Which of the crystals of space group P-3m1 has the wanted formation energy

The task is to find which of 11 crystals of space group P-3m1 has a formation energy of -0.70 eV/atom, give or take 0.05 eV/atom. Each candidate is calculated in turn with MACE-MPA-0, using MACE 0.3.16.

Previous calculations have established the mean nearest-neighbour distance of every candidate. These values are collected in the following table.

<table>
<tr><th>candidate</th><th>mean nearest-neighbour distance (Å)</th></tr>
<tr><td>ScAu2BiO4</td><td>2.105</td></tr>
<tr><td>Cd2PbS3</td><td>2.794</td></tr>
<tr><td>Ta3Nb3B4C2</td><td>2.276</td></tr>
<tr><td>Mn3CdTe4</td><td>2.918</td></tr>
<tr><td>Ba3SrTa2O9</td><td>2.196</td></tr>
<tr><td>In2Ni3Au</td><td>2.647</td></tr>
<tr><td>Li2InRhO4</td><td>1.884</td></tr>
<tr><td>CaMg2Sb2</td><td>2.949</td></tr>
<tr><td>ZrMoN2</td><td>2.244</td></tr>
<tr><td>CdPb2S3</td><td>2.884</td></tr>
<tr><td>TiCrS2</td><td>2.480</td></tr>
</table>

Among crystals of space group P-3m1, a larger mean nearest-neighbour distance has mostly gone together with a higher formation energy in earlier results, and the search makes use of this. We start with Li2InRhO4. Its formation energy is -1.47 eV/atom. This is too low, so the next candidate should have a larger mean nearest-neighbour distance: Ba3SrTa2O9, with 2.196 Å. It gives -3.13 eV/atom. With Ba3SrTa2O9, the value went the wrong way despite the rule of thumb. Clearly the mean nearest-neighbour distance is not the only factor, and the search continues. Since the value falls short, the search moves to CaMg2Sb2, whose mean nearest-neighbour distance of 2.949 Å is larger. It gives -0.72 eV/atom. This is close enough to the target of -0.70 eV/atom, so this crystal is the one the search was looking for, found after three runs.